This memo reports a search among 13 crystals that contain oxygen for one with an effective electron mass of 0.38 mₑ, to within 0.02 mₑ. Candidates are calculated one after another with optB88-vdW using SIESTA 5.4.2. All geometries come from an earlier relaxation with PBEsol. Below are the candidates with their band gap, obtained in earlier calculations.

```
candidate   structure  band gap (eV)
Ba2ZrPbO6       Fm-3m           2.22
Ga2O3            C2/m           2.20
NaLaSn2O6      P4/mmm           1.45
Mg5Cd2O7         R-3m           2.27
YScHf2O7           C2           4.58
AlGa2InO6          Cm           1.96
LiNbO3           R-3c           2.47
ScTaPb2O6        Pmm2           2.57
LuYAl2O6        P-3m1           3.71
CaTi3Pb2O9       P4mm           1.89
Zr3HfO8            P2           4.35
Li2TaNbO6         R-3           2.80
AlInO3            R3c           2.55
```

For crystals that contain oxygen, earlier results link a larger band gap to a larger effective electron mass in most cases. The choice of candidates follows that trend.

1. First up is Li2TaNbO6, at 0.60 mₑ.
2. With the result too high, the search moves to Ba2ZrPbO6, whose band gap is 2.22 eV, a smaller value. It yields 0.37 mₑ.

This is the crystal the search was looking for, so it ends here.